This search asks which biaxial strain in its plane gives ScInTe2S (single layer) a band gap of 0.94 eV, within 0.02 eV. The calculations are done with HSE06 in VASP 6.6.1. All calculations start from structures relaxed earlier with PBEsol. Runs can be done at -2, -1, 0, +1 and +2 %, but not at any setting in between or beyond.

The first run, at 0 %, gives 0.84 eV.

We are below the target, and with only one run we cannot say which way to go. Trying +2 % gives 1.02 eV.

From a straight line through the two latest results, the target should be reached at about +1.1 %. Running at +1 %, the nearest option, gives 0.93 eV.

That falls close enough to 0.94 eV, and the search is done.